Which share of Si replaced by As gives Si7Sn5 (Cm) the lattice parameter a we want

This search looks for the share of Si replaced by As that gives Si7Sn5 (Cm) a lattice parameter a of 18.602 Å, within 0.010 Å. All runs use SevenNet-l3i5 in SevenNet. Only a fixed set of settings is available for runs, namely 0, 4.76, 7.14 and 14.29 %.

The first run, at 4.76 %, gives 18.544 Å.

The value is too low, but one run does not show the direction. We try 14.29 % next and get 18.629 Å.

The target lies between the results at 4.76 % and 14.29 %, so we try 7.14 %, which lies between them. It gives 18.567 Å.

Between the neighbouring settings 7.14 % and 14.29 %, the result passes 18.602 Å, but neither run is close enough to count. The best we have is 14.29 %, with 18.629 Å. If the result changed linearly between the two, the target would be reached at about 11.2 %.